Finding a crystal with a given electron affinity among films that contain oxygen

The question was which of 11 films that contain oxygen came to an electron affinity of 2.620 eV, within 0.200 eV. Candidates were calculated one after the other with PBEsol in VASP.

Earlier calculations had given the band gap for every candidate. These values are listed below.

| candidate | crystal structure | film | band gap (eV) |
|---|---|---|---|
| HfTiO4(001) | P-42_1m | 12.3 Å | 2.6 |
| Bi2SeO2(100) | I4/mmm | 7.7 Å | 1.4 |
| BaTeO3(001) | P2_1/m | 20.3 Å | 2.4 |
| YIn2Cu3O6(010) | C2/m | 5.1 Å | 0.9 |
| Bi2O3(001) | P-42_1c | 8.3 Å | 1.8 |
| AlAsN2O(010) | Cc | 5.8 Å | 1.8 |
| Li2NbSbO6(010) | Amm2 | 13.3 Å | 1.6 |
| PbO2(100) | Pbcn | 5.1 Å | 0.5 |
| LiBO2(010) | P2_1/c | 4.4 Å | 5.3 |
| KClO3(010) | – | 11 Å, O at the surface | 5.1 |
| Mg2ZnO3(11-20) | P-3m1 | 4.5 Å | 0.5 |

For films that contain oxygen, earlier results showed band gap and electron affinity moving in opposite directions: where the band gap was larger, the electron affinity was mostly smaller. The candidates were chosen accordingly. A first calculation on Bi2O3(001) gave an electron affinity of 4.519 eV. Result too high. Moved to a larger band gap with BaTeO3(001) (2.4 eV): 2.674 eV. That matched the target of 2.620 eV within the tolerance, and the search among crystals stopped here.